The question is which of 8 crystals that contain silicon comes within 0.100 g/cm³ of a density of 4.713 g/cm³. Calculations with LDA in SIESTA check one candidate at a time. The following list shows the mean atomic mass, known for all candidates.

```
candidate,structure,mean atomic mass (u)
WSiGe,I4mm,94.85
Ni3Ru2Si10,Immm,43.94
SiPbC2,R3m,64.83
SiSn2,I4_1/amd,88.50
SiGe3C2,P3m1,45.00
CoNi3Si8,P4/mmm,38.31
Ti2SiGe,Pmmm,49.11
Si3GeC2,Cmc2_1,30.15
```

Earlier results for crystals that contain silicon show a trend: the mean atomic masses and densities mostly rise together. This trend steers the choice of the next candidate.

1. The search begins with Ni3Ru2Si10, whose density is 5.397 g/cm³.
2. Since the value is too high, we choose CoNi3Si8, whose mean atomic mass is lower at 38.31 u. Its result is 5.054 g/cm³.
3. A linear estimate points to a mean atomic mass of roughly 32.71 u. The closest remaining candidate is Si3GeC2, with 30.15 u. It yields 3.853 g/cm³.

The search ends without a match. The results so far and the search rule place the wanted crystal at a mean atomic mass between 30.15 u and 38.31 u, but no untried candidate falls in that range. The closest result is that of CoNi3Si8, at 5.054 g/cm³.